The question addressed is which share of Al replaced by Ga brings the band gap of LiAlO2 (R3m) to 1.803 eV, within 0.070 eV. Answers are obtained from r2SCAN calculations carried out in the unnamed code. Within this study, a crystal can be evaluated at 0, 33.3, 66.7 and 100 % only.

Starting at 100 %, one obtains 1.438 eV. The initial calculation was made at an extreme setting and produced a value below the target. This leaves only settings on one side, and the search proceeds to 33.3 %, for which the result is 2.168 eV.

The last two results, joined by a straight line, point to about 67 %. Calculation at the nearest available setting, 66.7 %, returns 1.768 eV. This value satisfies the tolerance, and the search therefore ends.